We search 11 crystals that contain silver for one with a band gap of 1.74 eV, allowing 0.10 eV either way. Each candidate is calculated on its own, with PBEsol in Quantum ESPRESSO. Keep in mind that the structures were first relaxed with PBE, and only then were the values calculated with another method. The table below lists the mean atomic mass of each candidate, which we already know.

<table>
<tr><th>candidate</th><th>mean atomic mass (u)</th></tr>
<tr><td>In3Cd2Ag3 (P-6m2)</td><td>111.6</td></tr>
<tr><td>CuAgCl2 (P3m1)</td><td>60.6</td></tr>
<tr><td>K4AgAuBi2 (C2/m)</td><td>109.9</td></tr>
<tr><td>AgReO4 (I4_1/a)</td><td>59.7</td></tr>
<tr><td>CuAgGeSe3 (Cm)</td><td>80.2</td></tr>
<tr><td>CuAgGeTe3 (Cm)</td><td>104.5</td></tr>
<tr><td>AgTcO4 (I4_1/a)</td><td>44.8</td></tr>
<tr><td>K4Ag2SbAs (Amm2)</td><td>71.1</td></tr>
<tr><td>AlAg (P4/mmm)</td><td>67.4</td></tr>
<tr><td>InCuAg (R3m)</td><td>95.4</td></tr>
<tr><td>KAgSiF6 (F-43m)</td><td>32.1</td></tr>
</table>

We can use a trend seen in earlier results for crystals that contain silver. Those with a higher mean atomic mass mostly have a smaller band gap, which tells us where to look. We begin with CuAgGeSe3, and the result is 0.00 eV. The value is below the target. We move to a lower mean atomic mass and pick AgTcO4, with 44.8 u, which gives 1.80 eV. This is the one we were after, with the target of 1.74 eV met, and the search ends after two runs.